## Identification of a crystal of prescribed density among crystals that contain cadmium

A density of 4.081 g/cm³, to within 0.090 g/cm³, is sought among 11 crystals that contain cadmium. One candidate at a time is calculated with r2SCAN+D3(BJ) in GPAW 26.7.0. The candidates are listed below together with their known mean atomic mass.

```
candidate,mean atomic mass (u)
BeCd2Se3 (P3m1),78.5
CdPbTe2 (R3m),143.7
ZnCd (WC type),88.9
RbKCd2F6 (Fm-3m),46.3
ZnCdSe2 (P-4m2),83.9
CdI2 (P4_2/nmc),122.1
MgCdSeS (P3m1),61.9
ZnBe2CdTeSe3 (Pmm2),70.0
Cd2AsI (R3m),106.7
CdSnS2 (R3m),73.8
AlCdS2Cl (P2/m),47.8
```

Earlier results for crystals that contain cadmium show that a higher mean atomic mass mostly goes with a higher density. This is used to guide the choice of candidates.

1. The search is begun with CdSnS2, for which 4.487 g/cm³ is obtained.
2. Since the result is too high, a lower mean atomic mass is required. The candidate MgCdSeS (61.9 u) gives 4.064 g/cm³.

The search is ended here, since this crystal is the one sought. It was found after two runs.